### Finding the biaxial strain in the (010) plane at which Zr2Hf2CN3 (Imm2) reaches a chosen density

The aim here is to find the biaxial strain in the (010) plane at which the density of Zr2Hf2CN3 (Imm2) reaches 10.274 g/cm³, within 0.030 g/cm³. This is done with calculations using PBEsol in VASP. Only a fixed set of settings is available for the runs, namely -2, -1, 0, +1 and +2 %.

The search starts at -1 %, where the result is 10.612 g/cm³.

Because stretching a crystal usually lowers its density, and the value at this point is too high, it makes sense to move to +1 %. This run gave 10.270 g/cm³. With this value inside the tolerance, the search is finished.